**Finding the biaxial strain in the (001) plane that gives Zr3Ti4NbSi8 (Pmm2) a chosen in-plane stress**

Here the biaxial strain in the (001) plane serves as the setting to be tuned. The goal is an in-plane stress of 1.7 GPa for Zr3Ti4NbSi8 (Pmm2), within 0.4 GPa, as calculated with PBE in VASP. The search is restricted to -1.6, -0.8, +0.8 and +1.6 %, since runs are possible at these settings alone.

Starting at −0.8 %, the calculation returns −2.0 GPa.

The last result was too low. The correction follows from the fact that more stretching needs more tensile stress. The next run was made at +1.6 %. This gave 3.4 GPa.

The last two runs suggest, by a linear estimate, a setting of about +0.84 %. The closest available one is +0.8 %. It gives 1.8 GPa.

This value is within the tolerance. The search ends after three runs.

The runs described above are summarised below in chronological order.

```
strain (%)  in-plane stress (GPa)
−0.8                         −2.0
1.6                           3.4
0.8                           1.8
```